This search concerned the biaxial strain in the (010) plane needed for BaSrTi2O6 (Cm) to reach a mean nearest-neighbour distance of 2.068 Å, within 0.001 Å. The mean nearest-neighbour distance was calculated with PBEsol, using VASP. Only the settings -1.6, -0.8, 0, +0.8 and +1.6 % were available for the runs.

Starting at 0 %, the first result was 2.057 Å. Too low a value had been obtained, and with only one run the direction was unclear. At +1.6 %, the second run gave 2.047 Å.

Drawing a straight line through the last two results placed the target near -1.76 %. The closest setting available was -1.6 %, and it gave 2.068 Å. That value was close enough to 2.068 Å, and no further runs were made. In total the search took three runs.